Sought here is a crystal among 8 crystals of the CsCl type with a longitudinal speed of sound of 5.3 km/s, within 0.1 km/s. Values come from CHGNet 0.3.0 in the chgnet package, one candidate at a time.

From earlier calculations, each candidate has a known mean nearest-neighbour distance:

```
candidate  mean nearest-neighbour distance (Å)
VRu                                     2.6093
YMg                                     3.2934
AlNi                                    2.4996
AlCo                                    2.4718
ScAg                                    2.9824
AlIr                                    2.6124
AlRh                                    2.6025
YZn                                     3.1068
```

Earlier results for crystals of the CsCl type show that those with a larger mean nearest-neighbour distance mostly have a lower longitudinal speed of sound. This guides the choice.

Starting with AlIr gives 4.8 km/s. Since the result falls short of the target, AlCo follows, with a smaller mean nearest-neighbour distance of 2.4718 Å, and yields 6.3 km/s. Drawing a straight line through the last two points suggests a mean nearest-neighbour distance of roughly 2.5655 Å, so AlRh (2.6025 Å) is next. It gives 5.1 km/s. Too low. Turning to a smaller mean nearest-neighbour distance, the next candidate is AlNi (2.4996 Å), which gives 5.7 km/s. No untried candidate has a mean nearest-neighbour distance between 2.4996 Å and 2.6025 Å, which is where the results so far and the search rule place the wanted crystal. The search therefore stops here. Of all results, the one for AlRh came closest, with 5.1 km/s.